## Finding the shear strain between [1-100] and [0001] that gives CsKICl (R3m) a target mean nearest-neighbour distance

For CsKICl (R3m) we ask which shear strain between [1-100] and [0001] gives a mean nearest-neighbour distance of 3.34 Å within 0.01 Å. The answer comes from a series of PET-MAD-S 1.6 calculations carried out in UPET 0.3.1. Our choice is restricted to 0, +1.12, +2.25 and +3.38 %, because these are the only settings at which a run can be done.

The first run, at +3.38 %, gives 3.32 Å.

With the first run at one end of the range giving too low a value, the search can only continue toward the other end. The next step is +1.12 %, which yields 3.36 Å.

The linear estimate from the two latest results is about +2.2 %. The closest setting to that is +2.25 %, which gives 3.34 Å.

Since this lies within the tolerance, we stop here.